### Search among crystals that contain scandium for a given effective hole mass

Using r2SCAN in the unnamed plane-wave code, candidates from 12 crystals that contain scandium are calculated in turn to find an effective hole mass of 1.21 mₑ, within 0.06 mₑ. Band gap of each candidate, from earlier calculations:

```
candidate	structure	band gap (eV)
ScIn5N6	P31m	0.987
Sc5InN6	P2/m	0.913
Sc2Si2O7	C2/m	4.950
Sc2Ge2Te4Se	Cm	0.744
YScN2	Pmmn	0.448
YSc2InN4	I-4m2	1.174
Sc3AgAs2Se2	P-4m2	1.347
Sc3Al3Ga2B4N12	P3	2.236
ScGa2InS6	Imm2	0.564
Y2Sc3AlN6	C2/m	0.598
Sc4Al3InN8	P2/m	1.249
ScNbO4	I4_1/a	3.843
```

Among crystals that contain scandium, a larger band gap has mostly gone with a larger effective hole mass in earlier results, so that guides which candidate to try.

1. A first calculation for ScNbO4 gives 1.85 mₑ.
2. That is too high, so the next candidate should have a smaller band gap: Sc3Al3Ga2B4N12, with 2.236 eV, which gives 1.17 mₑ.

The search ends here, with this crystal as the answer.